Adjustment of pressure to meet a mean nearest-neighbour distance specification for Ni2Pt2Si3Ge (Pm)

Question: at which pressure does the mean nearest-neighbour distance of Ni2Pt2Si3Ge (Pm) reach 2.383 Å, within 0.002 Å? Calculations with PBE in SIESTA are used to answer it. Only the following settings can be checked: 0, 2.5, 5, 7.5 and 10 GPa.

Starting at 7.5 GPa yields 2.360 Å. So far the value is too low, and pressure usually brings the atoms closer together. On that basis 2.5 GPa is next. Outcome: 2.375 Å. Drawing a straight line through the last two results puts the target near -0.2 GPa. At 0 GPa, the nearest setting available, the result is 2.384 Å. Since this is within tolerance, the search ends after three runs.